This example asks at which strain along the line at right angles to a shortest lattice vector under uniaxial stress the film height of BiSb3Te5Se (single layer) equals 7.380 Å, to within 0.006 Å. We answer it by calculations in VASP 6.6.1 with PBEsol. Calculations are available only at the following settings: 0, +1, +2 and +4 %.

We start at 0 % and obtain 7.447 Å. Since the first run already sat at one end of the range of settings and its value was too high, the remaining candidates all lie on one side of it. Of these, +2 % comes next, and it gives 7.382 Å. With this, the target of 7.380 Å is met within the tolerance, and the search is complete.